## Determination of the strain along [001] under uniaxial stress at which BiSb (P2_1/m) reaches a target density

The question is at which strain along [001] under uniaxial stress the density of BiSb (P2_1/m) equals 7.991 g/cm³, to within 0.006 g/cm³. It is answered by MACE-MPA-0 calculations carried out in MACE 0.3.16. Runs are available only at the following settings: -3, -2, -1 and 0 %.

At −2 %, the calculated value is 7.946 g/cm³. Because stretching a crystal usually lowers its density, and the value obtained so far is too low, the search moves to −3 %. This run gives 7.992 g/cm³. This meets the target: at −3 % the value is 7.992 g/cm³. The search used two runs.